This section searches 9 crystals of space group P3m1 that contain arsenic for a maximum zone-centre phonon frequency without LO shift of 353 cm⁻¹ within 4 cm⁻¹, calculating one candidate at a time with PBE+D3(BJ) in CP2K.

For each candidate, the table below gives the bulk modulus obtained in previous calculations.

```
candidate   bulk modulus (GPa)
AlIn2As3                 58.79
Al3AsP2                  81.96
Cd2AsCl                  30.75
Al2GaSb2As               56.29
Al2BiAs                  53.68
Al2GaAsN2               117.88
Al3As2P                  77.06
AlInSbAs                 53.45
Al2SbAs                  60.47
```

For crystals of space group P3m1 that contain arsenic, previous calculations indicate that the maximum zone-centre phonon frequency without LO shift is mostly higher where the bulk modulus is higher. The candidates are selected on this basis.

Cd2AsCl is calculated first and gives 206 cm⁻¹.

This is too low, so a crystal with a higher bulk modulus is taken next: Al2SbAs, with a bulk modulus of 60.47 GPa. It gives 360 cm⁻¹.

The last two results, connected by a straight line, point to a bulk modulus of about 59.12 GPa. The next candidate is therefore AlIn2As3, whose bulk modulus of 58.79 GPa is closest. Its result is 353 cm⁻¹.

Since this crystal matches the target of 353 cm⁻¹, the search concludes with it.